We want to find the biaxial strain in the (001) plane at which Ni3Si (Cu3Au type) has a density of 7.77 g/cm³, give or take 0.01 g/cm³. To do so, we run calculations with PET-OMat-S in UPET. Only the following settings can be computed: -1, 0, +1 and +2 %.

A first calculation at 0 % yields 7.91 g/cm³. With the current result too high, physics offers a clear hint: stretching a crystal usually lowers its density. Following that hint, the search moves to +1 %, which gives 7.84 g/cm³. A linear estimate from the last two runs puts the target near +2.0 %. The nearest setting we can use is +2 %, and it yields 7.77 g/cm³. The target of 7.77 g/cm³ has now been reached closely enough, and the search finishes after three runs.